We search 12 crystals that contain sulfur for a density of 3.04 g/cm³, within 0.10 g/cm³, and calculate the density for one candidate at a time with revTPSS in VASP 6.6.1.

We already know the mean atomic mass of all candidates, as the following table shows.

```
candidate,mean atomic mass (u)
Ba2SeS (P4/mmm),96.42
Cd2SeS (P4/mmm),83.96
LaScB2S6 (R-3),39.78
Cd2SeS (P-4m2),83.96
PdS (P4_2/mmc),69.24
CdS (zinc blende),72.23
CrS (NiAs type),42.03
NaTiS2 (R-3m),33.74
Ge2TeS (P4/mmm),76.23
Pb4TeSeS2 (P2/m),137.44
Cd4SeS3 (Pm-3m),78.10
NaLaS2 (R-3m),56.51
```

For crystals that contain sulfur, earlier results link a higher mean atomic mass to a higher density in most cases, and this guides the choice.

We start with Cd2SeS (P4/mmm), whose density comes out at 6.45 g/cm³. Because the result is too high, we move to a lower mean atomic mass and choose NaTiS2 (33.74 u). Its result is 3.13 g/cm³. That is close enough to 3.04 g/cm³, and the search ends with this crystal.